**Looking for the right formation energy among crystals of four elements**

Here we search for a formation energy of -0.5721 eV/atom, within 0.0700 eV/atom, among 14 crystals of four elements. Candidates are calculated one at a time with r2SCAN in VASP 6.6.1. For each candidate, the volume per atom is known from earlier calculations, as shown in the table.

```
candidate           volume per atom (Å³)
TiNbAl2Ru (I4mm)                    15.5
SrCaRu2O6 (P4/mmm)                  12.0
InNi3Au3Sn (Pmm2)                   17.1
AlGaCu2Se4 (I-4)                    21.7
Al2Ga2Sb3As (Pm)                    27.4
TiNbPb2O6 (R3m)                     12.9
SrC2S2N2 (C2/c)                     19.2
ScAlIn2N4 (Cmmm)                    11.4
TaNbWP3 (Amm2)                      15.4
ZnGa4CdO8 (F-43m)                   11.0
TaVMo2P4 (Pmm2)                     14.5
Al5GaIn2As8 (Imm2)                  24.2
In6SbAs4P (Pm)                      29.1
Al4Ni2IrRu (Pmm2)                   12.6
```

To choose the next candidate, we use a trend seen in earlier results for crystals of four elements: those with a larger volume per atom mostly have a higher formation energy.

1. For In6SbAs4P, our first candidate, the calculation gives -0.3451 eV/atom.
2. Too high. Next is Al2Ga2Sb3As, whose volume per atom is smaller, at 27.4 Å³. Its result is -0.2996 eV/atom.
3. Al2Ga2Sb3As does not follow the rule of thumb and moves us away from the target. The volume per atom is only a rough guide, so we carry on. Since we are above the target, we move to a smaller volume per atom and try Al5GaIn2As8, with a volume per atom of 24.2 Å³. This gives -0.5318 eV/atom.

The result is within the tolerance, and this crystal is the one the search was after.